# Effect of biaxial strain in the (100) plane on the density of RuSb2 (Pnnm)

Sought here is the biaxial strain in the (100) plane at which RuSb2 (Pnnm) attains a density of 8.83 g/cm³, within 0.02 g/cm³, as calculated with PET-OMat-S in UPET. Calculations can only be run at -1.5, -0.75, 0, +0.75 and +1.5 %.

With the first setting, +1.5 %, the value is 8.59 g/cm³. So far the value is too low. Since stretching a crystal usually lowers its density, the next setting lies on the side that corrects this, and +0.75 % gives 8.67 g/cm³. According to a straight line through the last two runs, about -0.75 % should meet the target. The run at -0.75 %, the closest setting, gives 8.83 g/cm³. This lies within the tolerance, and the search ends here.